**Biaxial strain in the (0001) plane as a means of setting the minimum optical phonon frequency of TaN (NiAs type)**

For TaN (NiAs type), we seek the biaxial strain in the (0001) plane that brings the minimum optical phonon frequency to 126.4 cm⁻¹, allowing a deviation of 0.7 cm⁻¹. The values come from UPET calculations with PET-OMat-S. Calculations are available at -4.5, -3, -1.5 and 0 % and at no other settings.

A first calculation is made at 0 % and returns 118.8 cm⁻¹. Since the first run sat at a limit of the range and undershot, the remaining candidates all lie on one side. Of these, −1.5 % comes next, with a result of 122.5 cm⁻¹. Drawing a straight line through the two latest points, one expects the target at roughly −3.1 %. At −3 %, the nearest setting available, the calculation gives 126.0 cm⁻¹. Since this falls within the tolerance, the search is complete.